Worked exercise: from a list of 14 crystals that contain bromine, identify one with a formation energy of -2.0270 eV/atom, give or take 0.0700 eV/atom. The calculations use PBEsol in Quantum ESPRESSO and are done one by one.

We begin with the mean nearest-neighbour distance of each candidate, known from previous calculations and set out below.

```
candidate,mean nearest-neighbour distance (Å)
Na3Li3Br2Cl4 (C2/m),2.614
ZnHgAsBr (R3m),2.526
Na4I3Br (Pm-3m),3.155
K2CuBr4 (P4/mmm),2.673
Cu6Br3N (Fm-3m),2.194
Cs3KIBrCl2 (P4/mmm),3.471
Cs2BrCl (P4/mmm),3.600
Cu4Br3Cl (P-43m),2.338
K3BrCl2 (I4/mmm),3.126
Cu4IBr3 (P-43m),2.449
InBr (Cmcm),2.990
CsRbCd2Br6 (Fm-3m),2.963
In2IBr (C2/m),3.107
Cs2TeBrF6 (Fm-3m),2.442
```

Earlier results for crystals that contain bromine show that those with a larger mean nearest-neighbour distance mostly have a lower formation energy. We use this to guide the choice. The search opens with Cu4IBr3, which gives -0.3052 eV/atom. That is too high, so we turn to a crystal with a larger mean nearest-neighbour distance: Cs3KIBrCl2, whose mean nearest-neighbour distance is 3.471 Å. It gives -1.8569 eV/atom. A straight line through the last two results puts the target at a mean nearest-neighbour distance of about 3.583 Å. Of the candidates left, Cs2BrCl (3.600 Å) comes nearest, and it gives -1.9578 eV/atom. This crystal is therefore the one we wanted, found after three runs.